## Tuning the volume per atom of GaAs (zinc blende) by biaxial strain in the (001) plane

This search looks for the biaxial strain in the (001) plane at which GaAs (zinc blende) has a volume per atom of 24.000 Å³, within 0.030 Å³. Each run uses PBE in GPAW 26.7.0. Runs are available only at -2.4, -1.6, -0.8 and 0 %.

The first run, at -2.4 %, gives 23.323 Å³. The last result was too low. The next setting was chosen on the side indicated by a known effect. That effect is that stretching a crystal usually gives it more volume. With -0.8 %, the value is 23.768 Å³. The last two runs, joined by a straight line, point to about +0.03 %. The next run is at 0 %, the nearest setting. It gives 23.986 Å³. The value 23.986 Å³ at 0 % lies within the tolerance. The target of 24.000 Å³ is reached.